For NiAuPdSn (P3m1), the biaxial strain in the (11-20) plane that gives a strain normal to the plane of 3.9 %, within 0.4 %, is sought with PBEsol calculations in GPAW. Runs can be made at -2.4, -1.2, +1.2 and +2.4 % and at no other settings.

Starting at -1.2 % gives 2.0 %. So far the result is too low, and a crystal that is stretched in a plane usually gets thinner across it. The search therefore moves to -2.4 %: 3.8 %. That meets the target of 3.9 % within tolerance. The search stops here, after two runs.